## Setting the mean nearest-neighbour distance of Li2AlGaO4 (C2/m) by adjusting the biaxial strain in the (001) plane

The question here is at which biaxial strain in the (001) plane the mean nearest-neighbour distance of Li2AlGaO4 (C2/m) reaches 1.971 Å, to within 0.001 Å. We answer it with r2SCAN calculations in VASP 6.6.1. The runs are restricted to 0, +1, +2 and +3 %. No other settings can be used.

Starting at +2 %, the result is 1.966 Å.
Too low, then, and with one run there is no telling which direction helps. A run at +3 % follows and yields 1.959 Å.
From a straight line through the last two runs, the target should lie near +1.3 %. A run at +1 %, the nearest setting on offer, gives 1.969 Å.
Right direction, not far enough: the next run goes on to 0 % and gives 1.971 Å.
The result lies within the tolerance, which ends the search after four runs.